Worked example: finding the biaxial strain in its plane at which ZrPbBr6 (single layer) reaches a chosen mean nearest-neighbour distance

Let us find the biaxial strain in its plane at which ZrPbBr6 (single layer) reaches a mean nearest-neighbour distance of 2.6993 Å, to within 0.0008 Å. We try settings one at a time, calculating each with VASP 6.6.1 at the r2SCAN level. For this exercise, a calculation can be done at -3, -1.5, 0, +1.5 and +3 %, but not in between or beyond these values.

Run one is at +1.5 % and yields 2.6945 Å. With the result too low, we use a piece of physics: stretching a crystal usually moves its atoms apart. That puts the next setting at +3 %, and the calculation gives 2.6990 Å. We are within the tolerance now, and the search stops.